### Searching films that contain silicon for a given work function

We have 11 films that contain silicon, and we want the one whose work function comes to 3.6 eV, give or take 0.1 eV. Each candidate gets its own PBEsol calculation in Quantum ESPRESSO. We start from what earlier calculations tell us about the mean nearest-neighbour distance of each candidate:

| candidate | crystal structure | film | mean nearest-neighbour distance (Å) |
|---|---|---|---|
| TiTaSi4(010) | Amm2 | 5.3 Å | 2.49 |
| WSi2(001) | I4/mmm | 15.6 Å | 2.57 |
| ZrPtSi2(100) | Pmn2_1 | 8.1 Å | 2.53 |
| HfPtSi(010) | Pnma | 5.8 Å | 2.51 |
| HfTaSi(010) | Ima2 | 12.6 Å | 2.61 |
| ZrV2Pt2Si(110) | – | 8 Å, Zr at the surface | 2.48 |
| TiCoSi(010) | Pnma | 3.7 Å | 2.32 |
| CoSi(001) | P2_13 | 6.6 Å | 2.28 |
| FeSi2(110) | fluorite | 7.6 Å | 2.31 |
| SrScSi2Sn2(010) | Amm2 | 6.4 Å | 2.83 |
| TiSi2(001) | Fddd | 8.5 Å | 2.50 |

To choose the next candidate, we lean on earlier results for films that contain silicon, which show that those with a larger mean nearest-neighbour distance mostly have a smaller work function.

We begin with TiCoSi(010). The calculation gives 4.5 eV. The result exceeds the target, so a larger mean nearest-neighbour distance is needed. HfTaSi(010) has 2.61 Å and gives 3.5 eV. This is the crystal we were looking for, so the search ends here.